Question: which of 12 crystals that contain zinc has a longitudinal speed of sound of 6.270 km/s, within 0.100 km/s? The longitudinal speed of sound is calculated one candidate at a time with MACE-MPA-0 in MACE 0.3.16. The candidates and their volumes per atom, as found in earlier calculations, are as follows.

| candidate | structure | volume per atom (Å³) |
|---|---|---|
| MgZnCd2Te3Se | P1 | 32.5 |
| ZnBeS2 | P-4m2 | 17.2 |
| Zn3CdSe2S2 | Cmm2 | 23.4 |
| ThLaZn4 | Pmma | 22.1 |
| Zn2Cd2HgS5 | R3m | 23.9 |
| MgZn2HgO4 | Pm | 13.7 |
| Zn2CdTe2S | Cm | 28.3 |
| ZnCo3C | Pm-3m | 10.4 |
| Zr2ZnPt | P4mm | 18.7 |
| Zn2Cu4GeSnSe8 | C2 | 23.3 |
| MgSc4ZnS8 | F-43m | 21.5 |
| ZnSnPb2Te4 | P2/m | 31.7 |

The choice of candidates follows a trend seen earlier for crystals that contain zinc. Those with a larger volume per atom mostly have a lower longitudinal speed of sound.

1. First candidate: ZnSnPb2Te4, longitudinal speed of sound 2.844 km/s.
2. Too low, so a crystal with a smaller volume per atom is next: MgZn2HgO4 (volume per atom 13.7 Å³). It gives 4.715 km/s.
3. Below target. Next is ZnCo3C, with a smaller volume per atom of 10.4 Å³: 6.325 km/s.

This crystal is the one that was looked for, and the search ends.